This search aims to find the biaxial strain in the (0001) plane at which Ge3N4 (P6_3/m) attains a minimum direct gap of 1.82 eV, to within 0.03 eV, using PBE+D3(BJ) calculations in Quantum ESPRESSO 7.5. The crystal structures used here had been relaxed beforehand with a different method, PBEsol. Runs were possible at -1.5, -0.75, 0, +0.75 and +1.5 % and at no other settings, which limits the question to these points.

A first calculation at 0 % gives 2.17 eV. The value is too high. Because one run cannot indicate the direction, a second one at +0.75 % is needed, and it gives 2.00 eV. The straight line through the two latest points crosses the target at about +1.54 %, and the nearest available setting, +1.5 %, yields 1.82 eV. That is close enough to the target of 1.82 eV, and the search is complete after three runs.